The strain normal to the plane of TaAs (I4_1md) as a function of biaxial strain in the (110) plane

Calculations with r2SCAN, run in VASP, are used to locate the biaxial strain in the (110) plane at which the strain normal to the plane of TaAs (I4_1md) comes to −1.29 %, with a tolerance of 0.10 %. Calculations are available at -3, -1.5, +1.5 and +3 % and at no other settings.

The first run, at +1.5 %, gives −0.64 %. So far the result is too high. It is known that a crystal that is stretched in a plane usually gets thinner across it, and this points the search toward +3 %. The value there is −1.25 %. This lies within the tolerance of the target, and the search ends after two runs.